The aim is to find the biaxial strain in the (110) plane at which BaCaTi2O6 (Fm-3m) has a volume per atom of 12.68 Å³, to within 0.03 Å³. Calculations use rigid-ion Morse in LAMMPS 22 Jul 2025. The setting can take the values 0, +1, +2 and +3 %, and runs at intermediate settings are not possible.

At 0 %, the first result is 12.16 Å³. Setting +2 % is tried next and gives 12.51 Å³. The choice follows from the last result being too low, since stretching a crystal usually gives it more volume. A straight line through the last two runs reaches the target at about +3.0 %. The nearest available setting is +3 %, which gives 12.69 Å³. The result is close enough to 12.68 Å³, and no further runs are needed.